Which of these 12 crystals with the cubic perovskite structure has a transverse speed of sound of 3.844 km/s, within 0.080 km/s? The transverse speed of sound is calculated with PBE in Quantum ESPRESSO, one candidate at a time.

Earlier calculations give the mean nearest-neighbour distance of each candidate, listed below.

```
candidate,mean nearest-neighbour distance (Å)
KMnF3,2.30
CaSnO3,2.20
MgTiO3,2.07
TiGeO3,2.10
CaTaO3,2.18
KCdF3,2.42
KZnF3,2.23
SrHfO3,2.25
SrMnO3,2.08
SrNbO3,2.20
HfPbO3,2.25
CsPbBr3,3.25
```

Among crystals with the cubic perovskite structure, a larger mean nearest-neighbour distance has mostly gone with a lower transverse speed of sound in earlier results, and the search uses that as a guide.

We start with SrHfO3, which gives 3.658 km/s. The result is below the target, so the next candidate should have a smaller mean nearest-neighbour distance. SrNbO3, with 2.20 Å, comes out at 3.843 km/s. So this is the crystal we were looking for.